## Finding the pressure that gives AgCl (rock salt) its wanted shortest interatomic distance

This search asks at which pressure AgCl (rock salt) reaches a shortest interatomic distance of 2.62 Å, within 0.01 Å. The unnamed code with PBEsol supplies the values. The available runs use -1, 0, 0.9, 2.1, 4.5, 9, 15, 22.5 and 30 GPa, and nothing lies in between.

Starting at 30 GPa, we find 2.49 Å.

So far the value is too low. We know that pressure usually brings the atoms closer together. This points to 15 GPa as the next setting, and it yields 2.57 Å.

A straight line through the last two runs reaches the target at about 5.62 GPa. The nearest available setting is 4.5 GPa, and it gives 2.66 Å.

A linear estimate gives about 9.17 GPa. Since 9 GPa is the nearest available setting, we run it and get 2.62 Å.

The result falls within the tolerance, which completes the search.